Search over biaxial strain in the (110) plane for a target mean nearest-neighbour distance in GeSn (zinc blende)

Below, the biaxial strain in the (110) plane is varied for GeSn (zinc blende) until its mean nearest-neighbour distance lies within 0.0020 Å of 2.6225 Å. The calculations were done in Quantum ESPRESSO 7.5 with PBEsol. Results can be looked up for the settings -2.25, -1.5, -0.75 and 0 %, but not for any intermediate setting.

A first calculation at 0 % yields 2.6457 Å. At this point the result is too high. It is known that stretching a crystal usually moves its atoms apart. The search therefore continues with -0.75 %, and the value becomes 2.6336 Å. A straight line through the last two runs reaches the target at about -1.44 %. The nearest setting available is -1.5 %, which gives 2.6220 Å. That is close enough to the target of 2.6225 Å, and the search ends after three runs.